Let's search 11 films with (001) faces that contain indium for one whose surface energy comes to 0.309 J/m², within 0.060 J/m², calculating one candidate at a time with PBE in VASP.

We can write down the mean nearest-neighbour distance for each candidate, since earlier calculations already give it:

| candidate | crystal structure | film | mean nearest-neighbour distance (Å) |
|---|---|---|---|
| NbInO4(001) | P2/c | 7.8 Å | 1.9416 |
| NaIn(001) | Fd-3m | 7.4 Å | 3.2255 |
| Na2InCuP2(001) | P-4m2 | 21.3 Å | 2.7363 |
| InCuAu(001) | Cmcm | 6.8 Å | 2.7405 |
| In2Ni3Bi2(001) | C2/m | 10.4 Å | 2.6012 |
| In(001) | fcc | 12.0 Å | 3.3874 |
| In2AuSn2(001) | C2/m | 12.7 Å | 2.9748 |
| YIn2N3(001) | Immm | 10.0 Å | 2.2761 |
| LaInO3(001) | Pnma | 5.8 Å | 2.1449 |
| In2Ni3Sb2(001) | C2/m | 15.4 Å | 2.5894 |
| Lu2In3N5(001) | Immm | 8.3 Å | 2.3036 |

Here is what guides the choice: among films with (001) faces that contain indium, a larger mean nearest-neighbour distance mostly goes with a lower surface energy, going by earlier results.

1. The search opens with YIn2N3(001), with a surface energy of 1.876 J/m².
2. That is too high, so a crystal with a larger mean nearest-neighbour distance comes next: In(001), with a mean nearest-neighbour distance of 3.3874 Å. It gives 0.324 J/m².

This is the crystal that meets 0.309 J/m², and we stop.